# Search over strain along [1-100] under uniaxial stress for the uniaxial stress of Co (hcp)

Search over strain along [1-100] under uniaxial stress for Co (hcp). Goal: uniaxial stress = 4.43 GPa within 0.50 GPa. Runs: PET-OMat-S, UPET. Runs are available only at -2, -1, +1 and +2 %.

The first calculation, at -1 %, gives -2.51 GPa. Value so far is too low. Since more stretching needs more tensile stress, the next setting is +1 %, which gives 2.37 GPa. From a linear fit to the last two runs, target near +1.8 %. Closest setting +2 % gives 4.59 GPa. The result is close enough to 4.43 GPa. Search ends.